### Finding the pressure that gives InI (Cmcm) a set entropy at 298 K

Question: at which pressure does the entropy at 298 K of InI (Cmcm) reach 52.17 J/(K·mol of atoms), within 0.20 J/(K·mol of atoms)? Answered with PET-OMAD-S calculations in UPET 0.3.1. Calculations can be done at 1, 2, 3 and 4 GPa only.

Starting at 2 GPa, the result is 54.96 J/(K·mol of atoms). The value is above the target, and the direction is not yet known. Second run at 4 GPa gives 52.31 J/(K·mol of atoms). That is near enough to 52.17 J/(K·mol of atoms), so the search ends after two runs.